Which of 13 crystals of space group R3m has a minimum direct gap of 1.389 eV, within 0.040 eV? We calculate the minimum direct gap one candidate at a time with r2SCAN in the unnamed plane-wave code. For each candidate, the volume per atom is already known from earlier calculations:

| candidate | volume per atom (Å³) |
|---|---|
| YSc3InN5 | 12.27 |
| HgPbAsBr | 36.67 |
| AlIn3Sb3As | 31.88 |
| Mg2Zn3Te3Se2 | 27.82 |
| TiZnCO | 12.40 |
| YSc3BN5 | 10.82 |
| AlGaIn2P4 | 23.00 |
| ZnAlInO4 | 11.18 |
| Al5Sb2P3 | 23.86 |
| Zn3CdSeS3 | 21.70 |
| YSc3AlN5 | 11.39 |
| Zn2TeSe | 25.62 |
| YSc3GaN5 | 11.61 |

Among crystals of space group R3m, a larger volume per atom has mostly gone with a smaller minimum direct gap in earlier results. We use this to pick candidates.

The first candidate is AlIn3Sb3As, with a minimum direct gap of 0.397 eV. The result is below the target. Next is TiZnCO, with a smaller volume per atom of 12.40 Å³, giving 1.403 eV. That matches the target of 1.389 eV, so this is the crystal sought.